We sought the strain along [100] under uniaxial stress at which the mean nearest-neighbour distance of Al2Ru (I4/mmm) reaches 2.587 Å, within 0.001 Å. The mean nearest-neighbour distance was calculated with PBEsol in GPAW. Only -1, 0, +1 and +2 % are available as settings for the runs.

We started at −1 %. This gives 2.581 Å. It is known that stretching a crystal usually moves its atoms apart. The result so far was too low, so the next setting was 0 %. This gave 2.587 Å. The result is close enough to 2.587 Å, so no further runs were needed.